In this exercise we ask at which biaxial strain in the (001) plane the density of C (diamond) reaches 3.434 g/cm³, within 0.010 g/cm³. We answer the question with PBE calculations in GPAW. Keep in mind that runs are available only at -2, -1, 0, +1 and +2 %, so the answer has to be one of these values.

The first calculation, at 0 %, yields 3.499 g/cm³.

Since the value is too high and stretching a crystal usually lowers its density, there is no need to test settings on the other side. The next run, at +1 %, produces 3.438 g/cm³.

This result is within the tolerance, which completes the search.